The target is a density of 4.72 g/cm³, within 0.20 g/cm³. The candidates are 13 crystals of three elements. Each run uses revPBE in GPAW 26.7.0 on one candidate. The candidates and their known mean atomic mass are listed below.

| candidate | mean atomic mass (u) |
|---|---|
| Si4Ge3C (P-43m) | 42.78 |
| ScGaO3 (R3c) | 32.54 |
| TiCu2Ag (F-43m) | 70.71 |
| YHSe (P-6m2) | 56.30 |
| KNbS3 (R3m) | 45.64 |
| TiTaC (P3m1) | 80.28 |
| Al4As3P (Pmm2) | 45.46 |
| Mg3TeO2 (P-3m1) | 38.75 |
| GePb2C (R3m) | 124.76 |
| BaCd2As2 (P-3m1) | 102.40 |
| Y2ZnHg (Heusler) | 110.95 |
| GeSn2C (R3m) | 80.52 |
| TaGaC2 (P3m1) | 68.67 |

For crystals of three elements, earlier results link mean atomic mass and density. A higher value of one mostly comes with a higher value of the other. The choice of candidates follows this.

The first run is for TaGaC2. It gives 8.02 g/cm³. The target is lower than this. A lower mean atomic mass is needed. ScGaO3, with 32.54 u, yields 4.80 g/cm³. The target of 4.72 g/cm³ is reached within the tolerance. This crystal is the answer, found after two runs.